### Si5Ge2SnC4 (P3m1): matching a target mean nearest-neighbour distance through the biaxial strain in the (10-10) plane

We searched for the biaxial strain in the (10-10) plane at which Si5Ge2SnC4 (P3m1) had a mean nearest-neighbour distance of 2.015 Å, allowing a deviation of 0.002 Å. All runs used PBE in VASP 6.6.1. We could only run calculations at -1.5, 0, +1.5 and +3 %, so we limited the search to these settings.

The first run, at -1.5 %, gave 1.975 Å. We were too low at this stage. Since stretching a crystal usually moves its atoms apart, we moved to +1.5 %, on the side that should correct this. That run gave 2.005 Å.

From the last two points, a straight line gave about +2.5 % for the target. The nearest available setting was +3 %. It gave 2.014 Å. That result fell within the tolerance of the target, and we ended the search after three runs.